## Identification of a crystal with a specified effective hole mass among crystals of four elements

One of 11 crystals of four elements with an effective hole mass of 1.689 mₑ, within a tolerance of 0.070 mₑ, is sought. The candidates are calculated in turn with mBJ, using VASP 6.6.1. The geometries had been obtained in advance by relaxation with HSE06.

Earlier calculations provide the minimum direct gap for every candidate. These values are collected in the following table.

| candidate | structure | minimum direct gap (eV) |
|---|---|---|
| MgAg2SnSe4 | I-42m | 0.971 |
| Sr2NbAlO6 | P4/mmm | 2.040 |
| Zn4CdSe3S2 | R3m | 2.704 |
| MgNbVO6 | Cm | 3.191 |
| Ca2HfTiO6 | P4/mmm | 3.239 |
| InB4Sb4P | I-4 | 1.482 |
| Sc2AlInN4 | P4mm | 1.369 |
| Li8GeSnO8 | Amm2 | 5.282 |
| LiAl2AgS4 | I-4 | 4.064 |
| CdCu2SiTe4 | I-42m | 0.979 |
| YSc2InN4 | P4mm | 1.373 |

Earlier results for crystals of four elements show that those with a larger minimum direct gap mostly have a larger effective hole mass. This is used to guide the choice of candidates.

1. The search begins with CdCu2SiTe4, and its effective hole mass is found to be 0.324 mₑ.
2. Since the value falls short of the target, a candidate with a larger minimum direct gap is chosen, namely Ca2HfTiO6 (3.239 eV). The calculation yields 1.671 mₑ.

The result lies within the tolerance of the target, so this is the crystal that was looked for, and the search is concluded after two runs.